Among 11 crystals that contain tantalum, find one with a minimum direct gap of 6.90 eV (tolerance 0.09 eV). Calculations: HSEsol in VASP, one candidate per run. The crystal structures used here were relaxed with PBE first.

Known mean atomic mass of each candidate:

| candidate | structure | mean atomic mass (u) |
|---|---|---|
| LuTaPb2O6 | R3 | 86.63 |
| LaTaPb2O6 | R3 | 83.03 |
| TaNbO5 | Imma | 50.55 |
| Na4TaSbAs4 | I222 | 69.44 |
| Li3TaO4 | Pmn2_1 | 33.22 |
| Sr2ScTaO6 | Pmm2 | 49.71 |
| Sr2TaBiO6 | I4/m | 66.12 |
| KLaTaInO6 | P4mm | 56.98 |
| TaVSe5 | Pmm2 | 89.54 |
| ScTaAl2O7 | Cmmm | 35.62 |
| ScTaPb2O6 | Amm2 | 73.63 |

Among crystals that contain tantalum, those with a higher mean atomic mass have mostly had a smaller minimum direct gap in earlier results. That guides which candidate to try.

1. I started with Sr2ScTaO6. Its minimum direct gap comes out as 2.97 eV.
2. Too low. A lower mean atomic mass should help, so the next candidate is Li3TaO4, with a mean atomic mass of 33.22 u. It gives 6.90 eV.

It matches 6.90 eV, which ends the search after two runs.